The aim was a band gap of 1.73 eV for CsPbBr3 (cubic perovskite), with a tolerance of 0.01 eV, reached by varying the biaxial strain in the plane normal to [111]. All runs were done in the unnamed code at the PBE level. Runs were available for -2.5, -2, -1.5, -1, -0.5 and 0 %, and only for these.

The first run, at 0 %, gave 1.78 eV. With the first run at the end of the range and its value too high, only one direction was left to search. The run at -1.5 % followed and returned 1.71 eV. From the last two runs, a linear estimate placed the target near -1.07 %. Since -1 % was the closest available setting, it was used, giving 1.74 eV. The search ended here, since the result was within the tolerance.